For MgGeN2 (Pna2_1), the mean nearest-neighbour distance should reach 1.8598 Å, give or take 0.0020 Å. The setting varied is the thickness of a film with (010) faces, and each run uses PET-OMAD-S in UPET. Runs are available only at the following settings: 6.6, 9.9, 13.2 and 16.6 Å.

A first run at 16.6 Å yields 1.8928 Å. A first run at the edge of the range gave too high a value. There is nothing further out to try, so the search moves inward to 9.9 Å, which yields 1.8788 Å.

That moved in the right direction, though not far enough. The next run, at 6.6 Å, gives 1.8599 Å. This is close enough to 1.8598 Å, so no further runs are needed.